Among 14 point defects in crystals that contain aluminium, which one has a defect formation energy equal to 10.76 eV, to within 0.40 eV? We answer this by calculating the defect formation energy of candidates in turn, using SevenNet-l3i5 in SevenNet.

For each candidate the outward shift of the neighbours has been calculated before, and the values are listed in the table.

```json
[
  {"candidate": "Al4Ga", "crystal structure": "C2/m", "defect": "Al vacancy (next to 9 Al and 3 Ga), cell of 34 atoms", "mean outward shift of neighbours (Å)": -0.058},
  {"candidate": "Al2Ga2GeO8", "crystal structure": "C2/m", "defect": "O vacancy (next to 2 Al and 1 Ge), cell of 38 atoms", "mean outward shift of neighbours (Å)": 0.060},
  {"candidate": "TiTaAl4", "crystal structure": "Amm2", "defect": "Al vacancy (site 3 of 4), cell of 35 atoms", "mean outward shift of neighbours (Å)": -0.030},
  {"candidate": "Ti2AlC", "crystal structure": "P6_3/mmc", "defect": "C vacancy, cell of 31 atoms", "mean outward shift of neighbours (Å)": 0.065},
  {"candidate": "Al2InP3", "crystal structure": "Pmm2", "defect": "Al vacancy (site 3 of 3), cell of 23 atoms", "mean outward shift of neighbours (Å)": -0.232},
  {"candidate": "AlGaIn2N4", "crystal structure": "Pm", "defect": "Ga-on-Al antisite, cell of 32 atoms", "mean outward shift of neighbours (Å)": 0.067},
  {"candidate": "VAlFe2", "crystal structure": "Heusler", "defect": "V-on-Fe antisite, cell of 32 atoms", "mean outward shift of neighbours (Å)": 0.059},
  {"candidate": "Sc3Al2N5", "crystal structure": "R-3m", "defect": "Al vacancy, cell of 39 atoms", "mean outward shift of neighbours (Å)": 0.137},
  {"candidate": "Al2In4Sb3As3", "crystal structure": "Cm", "defect": "Sb-on-Al antisite (next to 3 As and 1 Sb), cell of 24 atoms", "mean outward shift of neighbours (Å)": 0.166},
  {"candidate": "AlNiCu2", "crystal structure": "F-43m", "defect": "Cu vacancy (next to 4 Al and 4 Cu), cell of 31 atoms", "mean outward shift of neighbours (Å)": -0.153},
  {"candidate": "Sc2AlGaO6", "crystal structure": "Cm", "defect": "Sc vacancy (6-fold site), cell of 29 atoms", "mean outward shift of neighbours (Å)": 0.192},
  {"candidate": "AlGa3O6", "crystal structure": "Cm", "defect": "Al vacancy, cell of 39 atoms", "mean outward shift of neighbours (Å)": 0.275},
  {"candidate": "TiAlCu", "crystal structure": "P3m1", "defect": "Ti vacancy, cell of 26 atoms", "mean outward shift of neighbours (Å)": -0.017},
  {"candidate": "AlBAs2", "crystal structure": "I2_12_12_1", "defect": "B-on-As antisite (site 1 of 3), cell of 32 atoms", "mean outward shift of neighbours (Å)": -0.267}
]
```

We are guided by earlier results for point defects in crystals that contain aluminium: within this group, a larger outward shift of the neighbours mostly goes with a higher defect formation energy.

1. Starting with the Al vacancy in Al4Ga, the calculation gives 0.29 eV.
2. The target has not been reached, and so the next choice is the Al vacancy in AlGa3O6, with a larger outward shift of the neighbours (0.275 Å). This gives 12.02 eV.
3. From a linear estimate, an outward shift of the neighbours of about 0.239 Å should hit the target. Of the remaining crystals, the Sc vacancy in Sc2AlGaO6 is closest at 0.192 Å, and its result is 10.92 eV.

This is the crystal that meets the target of 10.76 eV, and we stop after three runs.